Calculations with PBEsol in VASP 6.6.1 determine which biaxial strain in its plane brings the mean nearest-neighbour distance of NbIBrO (single layer) to 2.279 Å, within 0.002 Å. The available settings are restricted to -0.75, 0, +0.75 and +1.5 %.

Starting point: 0 %, with a result of 2.286 Å. The result exceeds the target, and one run gives no direction. The second run, at +1.5 %, yields 2.273 Å. Fitting a straight line to the last two results puts the target near +0.81 %. The run is made at +0.75 %, the nearest available setting, and gives 2.280 Å. That lies within the tolerance, so no further run is needed. Total: three runs.